Which of these 10 crystals that contain aluminium has a refractive index of 2.324, within 0.040? The refractive index is calculated with PBE in VASP, one candidate at a time. From earlier calculations, the candidates have the following values of minimum direct gap:

| candidate | structure | minimum direct gap (eV) |
|---|---|---|
| Al5InN6 | R32 | 2.136 |
| AlN | NiAs type | 4.844 |
| Al3Ga2P5 | I-4m2 | 1.654 |
| Al2CdTe4 | I-4 | 1.623 |
| CaHfAl2O6 | R32 | 3.860 |
| Al2SbP | Cm | 0.926 |
| AlN | rock salt | 5.405 |
| La2AlBiO6 | R-3 | 2.357 |
| LaLuAl2O6 | Imm2 | 4.497 |
| AlAsO3 | R3m | 4.516 |

Since earlier results for crystals that contain aluminium show a larger minimum direct gap mostly going with a lower refractive index, the search follows that pattern when choosing candidates.

Starting with AlAsO3, we get 1.987. That is too low, so next comes a crystal with a smaller minimum direct gap: La2AlBiO6, at 2.357 eV. It gives 2.304. This is the crystal the search was after, found after two runs.